We want to find the strain along [0001] under uniaxial stress at which NbW2Mo3Se6S6 (P-62m) has a transverse strain of −0.064 %, within 0.020 %. To find it, we use calculations with rev-vdW-DF2, carried out in VASP 6.6.1. Calculations are available only at the following settings: -3, -1.5, +1.5 and +3 %.

We start at +3 % and obtain −0.120 %. The value so far is too low. Since a crystal that is stretched in one direction usually shrinks across it, the next setting should lie on the side this indicates, so we try −1.5 %. It gives 0.089 %.

A straight line through the last two runs reaches the target at about +1.8 %. The nearest available setting is +1.5 %, which gives −0.069 %. This lies close enough to the target, and we stop here.

The runs described above are set out in the next table, in the same order in which they were carried out.

```
strain (%)  transverse strain (%)
3                          −0.120
−1.5                        0.089
1.5                        −0.069
```